Calculations with PBEsol in VASP are used to find the biaxial strain in the (11-20) plane at which MnTe (NiAs type) has a density of 7.002 g/cm³, within 0.007 g/cm³. Only the settings 0, +0.5, +1 and +1.5 % are available for runs.

The first run, at 0 %, gives 7.053 g/cm³.

The value obtained so far is too high. Since stretching a crystal usually lowers its density, +0.5 % was run next, and 7.006 g/cm³ was obtained. This lies within the tolerance of the target, and the search is stopped here.